This search looks for a transverse speed of sound of 3.240 km/s, within 0.060 km/s, among 13 crystals that contain tungsten. Each candidate is calculated in turn, using PET-OMAD-S in UPET.

The mean atomic mass is already known for each candidate:

| candidate | mean atomic mass (u) |
|---|---|
| WN (WC type) | 98.9 |
| HfTiWSi6 (P2) | 64.3 |
| HfWCN (P3m1) | 97.1 |
| WMoSi3Ge (Amm2) | 72.8 |
| HfWC2 (P4/mmm) | 96.6 |
| Li2TiWO6 (R3) | 34.2 |
| Ti2WMoSi8 (C222) | 50.0 |
| W3Mo5N8 (C2/m) | 71.5 |
| W2Si3Ge (Amm2) | 87.4 |
| HfTaWC3 (P3m1) | 96.6 |
| Nb3W (R-3m) | 115.6 |
| WMo (P4/mmm) | 139.9 |
| TaWCN (Cm) | 97.7 |

The choice follows a trend seen in earlier results for crystals that contain tungsten. When the mean atomic mass is higher, the transverse speed of sound is mostly lower.

Candidate 1 is Li2TiWO6, with a result of 3.472 km/s. Above the target, so we move to a higher mean atomic mass. Ti2WMoSi8 has 50.0 u and gives 4.398 km/s. The result for Ti2WMoSi8 moved away from the target, against the rule of thumb. So mean atomic mass is not all that counts. The search goes on. We need a lower value, so we move to a higher mean atomic mass. HfWC2 has 96.6 u and gives 3.224 km/s. This is the one that was looked for. The search stops after three runs.